### Finding the biaxial strain in the (001) plane that gives ZrHfTa2NbC5 (Imm2) a target strain normal to the plane

We want the biaxial strain in the (001) plane at which ZrHfTa2NbC5 (Imm2) has a strain normal to the plane of 0.9 %, give or take 0.2 %. The runs below use r2SCAN in VASP. The choice is limited to -3, -1.5, +1.5 and +3 %, so any answer has to be one of those.

The run at -3 % is the starting point, and it yields 1.8 %.

At this point the result is too high. The physics helps here: a crystal that is stretched in a plane usually gets thinner across it. So -1.5 % is the sensible next step, and it returns 0.9 %. The result is within the tolerance around the target, which ends the search after two runs.